## Formation energy of crystals of space group C2/m: search for a target value

Target: a formation energy of -0.2659 eV/atom, within 0.0300 eV/atom. Candidates: 11 crystals of space group C2/m. Method: PBE+D3(BJ) in GPAW, one candidate per run.

Candidates and their known mean atomic masses:

```
candidate	mean atomic mass (u)
NbPt2Te6	138.74
Ga4GeTe8	105.56
NbBiCl8	58.55
W2TeSe3	122.03
NbBiI8	131.71
Nb2PdS6	53.84
Ga3Te2S	82.74
NbBiBr8	94.11
PtSnS4	73.67
TiTaTe2S2	91.36
Sn3Se4S2	81.79
```

The selection uses a trend from earlier results for crystals of space group C2/m: where the mean atomic mass is higher, the formation energy is mostly higher.

The first candidate is NbBiBr8. Its formation energy comes out as -0.9719 eV/atom. Below target. Next is NbPt2Te6, with a higher mean atomic mass (138.74 u). Result: -0.2648 eV/atom. The crystal therefore matches the target, and no further candidates are needed.